This section identifies which of 12 crystals of space group R3m reaches an effective electron mass of 0.22 mₑ to within 0.01 mₑ. Each candidate is calculated in turn with PBEsol in VASP.

The minimum direct gap of each candidate is known from earlier calculations and is listed below.

```
candidate   minimum direct gap (eV)
Zn4CdS5                       1.531
Cs2SnI3Cl3                    0.782
GaB4N5                        2.837
Al3GaIn3P7                    0.929
InAsO3                        3.056
AlGa3TlP5                     0.580
Zn3Be2SeS4                    2.708
Sc3GaIn3N7                    0.871
ZnGaTlO4                      0.396
GaAsO3                        3.340
Zn4CdSe5                      0.794
MgZn4Se5                      1.336
```

For crystals of space group R3m, earlier results indicate that the effective electron mass is mostly larger where the minimum direct gap is larger. This trend guides the search.

For Al3GaIn3P7, the first candidate, the effective electron mass comes out as 0.14 mₑ. Since the result falls short of the target, the next candidate has a larger minimum direct gap. This is Zn4CdS5 (1.531 eV), which gives 0.16 mₑ. From the last two results, a linear estimate suggests a minimum direct gap of about 3.337 eV. Among the remaining crystals, GaAsO3 (3.340 eV) is closest, and its value is 0.36 mₑ. Being above the target, the result calls for a smaller minimum direct gap. The next candidate, Zn3Be2SeS4 at 2.708 eV, gives 0.22 mₑ. With a result matching 0.22 mₑ, this crystal is the one sought, identified after four runs.